Calculations with PBE (VASP) were run on one candidate after the other to find which of 8 crystals with the Heusler structure has a lattice parameter a of 5.9867 Å, with a tolerance of 0.0800 Å.

Each candidate's mean atomic mass, known before the search, is shown below.

| candidate | mean atomic mass (u) |
|---|---|
| ScAuPb2 | 164 |
| SrCaCd2 | 88 |
| LiCuPd2 | 71 |
| TiAgRu2 | 89 |
| Li2TlAg | 82 |
| TiAlRu2 | 69 |
| Eu2HgBi | 178 |
| Cr2GaCo | 58 |

Among crystals with the Heusler structure, a higher mean atomic mass has mostly gone with a larger lattice parameter a in earlier results, and the choice of candidates follows this trend.

1. First in line is Eu2HgBi, yielding 7.9341 Å.
2. The value lies above the target. The search therefore moves to LiCuPd2, whose mean atomic mass of 71 u is lower, and obtains 6.0096 Å.

The search thus ends with this crystal, which meets the target within the tolerance.